### Screening crystals that contain indium for a target bulk modulus

Target: a bulk modulus of 177.8 GPa within 5.0 GPa, among 8 crystals that contain indium. Each candidate is calculated in turn with PW91 in GPAW 26.7.0.

Known volumes per atom of the candidates, taken from earlier calculations, are listed below.

```
candidate,volume per atom (Å³)
ScInN2 (P4/mmm),12.2
InAs (zinc blende),29.4
InN (rock salt),12.9
InSb (zinc blende),36.0
In4SbAs3 (P-43m),31.0
InP (zinc blende),26.2
InN (wurtzite),15.9
Li3In (Fm-3m),18.4
```

Among crystals that contain indium, those with a larger volume per atom have mostly had a lower bulk modulus in earlier results, which guides the search.

1. Candidate 1 is Li3In, with a bulk modulus of 25.4 GPa.
2. Since the target is undershot, the next candidate is ScInN2, whose volume per atom is smaller at 12.2 Å³, and it returns 180.7 GPa.

Close enough to 177.8 GPa, so this is the crystal sought.